### Tuning the uniaxial stress of LaTaN2O (Fmmm) by varying the strain along [010] under uniaxial stress

At which strain along [010] under uniaxial stress does the uniaxial stress of LaTaN2O (Fmmm) come to 3.3 GPa, within 0.6 GPa? We answered this with r2SCAN calculations in VASP. Only -2, -1, +1 and +2 % are available as settings for the runs.

A first calculation at -2 % yields -6.8 GPa. The current result is too low. Because more stretching needs more tensile stress, the search moved to +1 %, which gave 3.1 GPa. The target was 3.3 GPa, and this result is within the tolerance. The search ended after two runs.